## Selecting among crystals of space group Pm by band gap

Which of 11 crystals of space group Pm has a band gap of 3.111 eV, within 0.200 eV? To answer this, the band gap is calculated with HSE06 in VASP 6.6.1 for one candidate after another. The calculations were performed on crystal structures previously relaxed with LDA.

Each candidate's mean atomic mass is already available and is shown in the table below.

| candidate | mean atomic mass (u) |
|---|---|
| Cd5Hg3Te8 | 136.54 |
| ZrTi3O8 | 30.23 |
| Ta3NbO10 | 56.84 |
| YSc6GaN8 | 33.78 |
| ZrHfTi2O8 | 41.12 |
| SiGePb2O8 | 53.59 |
| Si3Ge3N8 | 29.59 |
| Mg3Zn2Cd3S8 | 49.84 |
| Mg3Zn5S8 | 41.02 |
| TaSbO5 | 54.67 |
| Hf3Ge3N8 | 61.82 |

Earlier results for crystals of space group Pm show that those with a higher mean atomic mass mostly have a smaller band gap. This guides the choice of candidates. Starting with Hf3Ge3N8, the calculated band gap is 2.729 eV. Since the value is too low, the next choice is SiGePb2O8, with a lower mean atomic mass of 53.59 u. The result is 1.583 eV. For SiGePb2O8, the value moved away from the target rather than toward it. The mean atomic mass is therefore not all that counts, and the search goes on. Since the value is too low, the next choice is Si3Ge3N8, with a lower mean atomic mass of 29.59 u. The result is 5.008 eV. A straight line through the last two results puts the target at a mean atomic mass of about 42.88 u. Of the candidates left, ZrHfTi2O8 comes nearest, at 41.12 u, and it gives 5.074 eV. The result for ZrHfTi2O8 moved away from the target, against the rule of thumb, so the mean atomic mass does not settle the matter on its own. The search continues. Since the value is too high, the next choice is Mg3Zn2Cd3S8, with a higher mean atomic mass of 49.84 u. The result is 3.184 eV. The result lies within the tolerance, which makes this the crystal the search set out to find.